### Pressure required for a given Grüneisen parameter of TaC (rock salt)

Target: a Grüneisen parameter of 2.005 for TaC (rock salt), within 0.005. Variable: pressure. Method: PBEsol in VASP 6.6.1. Only the settings 0, 2, 4, 6 and 8 GPa are accessible to the calculations.

Run 1 is made at 6 GPa. Result: 1.925.
This is below the target. One run does not show which direction raises the value, so a second run is made at 2 GPa. It gives 1.977.
Fitting a straight line to the last two results puts the target near -0.2 GPa. The run is made at 0 GPa, the nearest available setting, and gives 2.005.
That lies within the tolerance, so no further run is needed. Total: three runs.